A target effective electron mass sought within crystals that contain yttrium

From a set of 16 crystals that contain yttrium, a crystal with an effective electron mass of 1.90 mₑ (tolerance 0.07 mₑ) is sought. The calculations are carried out with PBE in SIESTA, for one candidate at a time. The structural parameters on which these values rest were obtained in an earlier relaxation with PBEsol. Previous calculations give the following values of the minimum direct gap for the candidates.

```
candidate	structure	minimum direct gap (eV)
LaYSi2O7	C2	4.90
Y2HfSiO7	Cm	4.92
YGaIn2N4	I-4	1.41
YTaSi2O8	I-4m2	3.59
YScGa2N4	R-3m	1.07
YSc2In3N6	Cm	1.15
YAl4Ga3N8	Pm	2.70
YScSi2O7	C2	4.96
Y2GaInO6	R3	3.04
Y2AlGaP4	Cm	1.13
YInN2	Cmmm	0.98
YSc2GaN4	I-4m2	0.59
Y2ScGaN4	R3m	1.36
Y3Sc3InN7	R3m	0.89
YScInN3	P3m1	2.04
YScAl2O6	R32	4.09
```

Earlier results for crystals that contain yttrium show that those with a larger minimum direct gap mostly have a larger effective electron mass. This trend guides the choice of the next candidate.

YInN2 is taken as the starting candidate, and its effective electron mass is found to be 0.13 mₑ. This lies below the target. With its larger minimum direct gap of 4.09 eV, YScAl2O6 is calculated next and gives 3.02 mₑ. The straight line defined by the last two results meets the target at a minimum direct gap of approximately 2.88 eV. The next calculation is therefore for Y2GaInO6, whose minimum direct gap of 3.04 eV is the closest available, and it gives 0.35 mₑ. From the last two results, a linear estimate suggests a minimum direct gap of about 3.65 eV. The nearest candidate still available is YTaSi2O8, with a minimum direct gap of 3.59 eV. It returns 1.89 mₑ. This crystal therefore meets the target of 1.90 mₑ within the tolerance and is the one sought.